**Finding the biaxial strain in the (110) plane at which LaNiBN (P4/nmm) reaches the wanted volume per atom**

For LaNiBN (P4/nmm), the aim is to find the biaxial strain in the (110) plane at which the volume per atom becomes 13.36 Å³, within 0.02 Å³. This was done with CHGNet 0.3.0, using the chgnet package. Keep in mind that we can run it at 0, +0.8, +1.6 and +2.4 %, and at no other setting.

The first run was at 0 %, with a result of 13.05 Å³. Up to now the value is too low. It is known that stretching a crystal usually gives it more volume. Following that, the search moves on to +0.8 %, where the result is 13.17 Å³. A linear estimate from the last two runs gives about +2.07 %. The next run was therefore at +2.4 %, the nearest available setting, with a result of 13.37 Å³. This result is close enough to 13.36 Å³, so no further runs are needed. The search took three runs in total.